**Screening crystals of space group Imm2 for a target minimum optical phonon frequency**

We search 11 crystals of space group Imm2 for a minimum optical phonon frequency of 62 cm⁻¹, within 4 cm⁻¹, with one PBEsol calculation in VASP per candidate. Earlier calculations give the following values of mean nearest-neighbour distance for the candidates.

| candidate | mean nearest-neighbour distance (Å) |
|---|---|
| CdHg4Se5 | 2.652 |
| Al3BiAs2 | 2.504 |
| BaSc2TiO6 | 1.981 |
| MgZn2Te3 | 2.654 |
| CdHg4Te5 | 2.818 |
| Al4GaAs5 | 2.458 |
| AlIn2AsN2 | 2.075 |
| YScInN3 | 2.286 |
| MgZn2S3 | 2.340 |
| Zn2CdSe2S | 2.396 |
| MgZn2Se3 | 2.462 |

Among crystals of space group Imm2, a larger mean nearest-neighbour distance has mostly gone with a lower minimum optical phonon frequency in earlier results. The choice is guided by this. The search begins with AlIn2AsN2, with a minimum optical phonon frequency of 100 cm⁻¹. Being too high, the result calls for a larger mean nearest-neighbour distance. MgZn2S3, with 2.340 Å, gives 87 cm⁻¹. The value exceeds the target, so Al3BiAs2, with a larger mean nearest-neighbour distance of 2.504 Å, comes next and gives 53 cm⁻¹. A linear estimate from the last two results places the target at a mean nearest-neighbour distance of about 2.461 Å. The closest remaining candidate is MgZn2Se3, at 2.462 Å, which gives 63 cm⁻¹. It is thus the crystal sought, identified after four runs.